### TiO2 (P6_222) and the share of Ti replaced by Sn needed for a target density

To find where the density of TiO2 (P6_222) comes to 2.9 g/cm³, within 0.1 g/cm³, we vary the share of Ti replaced by Sn and calculate each setting with PBEsol in GPAW 26.7.0. Each candidate setting must come from this list: 0, 33.3, 66.7 and 100 %.

The first run, at 0 %, gives 2.2 g/cm³. The search starts at an extreme setting, and the value there is too low. That leaves only one direction to go. Setting 66.7 % comes next and yields 3.2 g/cm³. Fitting a straight line to the last two runs, we expect the target at about 47 %. The run at 33.3 %, the nearest setting, returns 2.7 g/cm³. The target of 2.9 g/cm³ lies between the results for 33.3 % and 66.7 %, two neighbouring settings, yet neither result falls within the tolerance. The closer one is 33.3 %, with 2.7 g/cm³. A straight line between the two results reaches the target at about 47 %.

The table that follows brings the runs together in the order in which we performed them.

```
share replaced (%)  density (g/cm³)
0                               2.2
66.7                            3.2
33.3                            2.7
```